# The minimum direct gap of crystals that contain oxygen and a search for a set value

Which of 13 crystals that contain oxygen has a minimum direct gap of 3.16 eV, within 0.20 eV? The minimum direct gap is calculated with PBE+D3 in CP2K, one candidate at a time. Before these calculations, all structures were relaxed with a different method, PBE+D3(BJ).

The mean atomic mass of each candidate is already known and is listed below.

| candidate | mean atomic mass (u) |
|---|---|
| LiSiH3O3 (Pna2_1) | 10.8 |
| CdBiClO2 (P2_1/m) | 77.8 |
| Al2AsNO8 (P222) | 22.6 |
| CdPb3O4 (P4mm) | 99.8 |
| ZnI2O6 (P3) | 46.1 |
| Al2AsPO8 (P222) | 24.0 |
| Na2SO4 (Fddd) | 20.3 |
| LiGeH3O3 (Pna2_1) | 16.3 |
| Au2SO4 (Fddd) | 70.0 |
| Zn3In2O6 (P3m1) | 47.4 |
| Ca3Ga2Cl2O5 (I4/mmm) | 34.2 |
| Ag2SO4 (Fddd) | 44.5 |
| InClO (Pmmn) | 55.4 |

Earlier results for crystals that contain oxygen show that those with a higher mean atomic mass mostly have a smaller minimum direct gap. This guides the choice of the next candidate. The first candidate is Ag2SO4, with a minimum direct gap of 1.44 eV. This is too low, so the next candidate has a lower mean atomic mass: LiSiH3O3, at 10.8 u. It gives 5.01 eV. The linear estimate from the last two results places the target near a mean atomic mass of 28.3 u. The closest candidate left is Al2AsPO8 (24.0 u), which yields 3.48 eV. This is too high, so the next candidate has a higher mean atomic mass: Ca3Ga2Cl2O5, at 34.2 u. It gives 3.35 eV. That meets the tolerance. The search ends here after four runs.